At which share of N replaced by P does the lattice parameter c of GaN (wurtzite) reach 6.20 Å, within 0.04 Å? PBEsol calculations in the unnamed plane-wave code are used to find out. Runs are available only at 0, 16.7, 66.7, 83.3 and 100 %.

Run 1 at 16.7 %: 5.37 Å.
Too low, but one run gives no direction. A second run at 83.3 % yields 6.12 Å.
The change was in the right direction but too small. Going further, to 100 %, gives 6.32 Å.
Neither 83.3 % nor 100 % gives a result within the tolerance, although the target of 6.20 Å falls between them. These are neighbouring settings, so no other choice remains. The closest result is 6.12 Å, for 83.3 %, and a straight line between the two points reaches the target at about 90 %.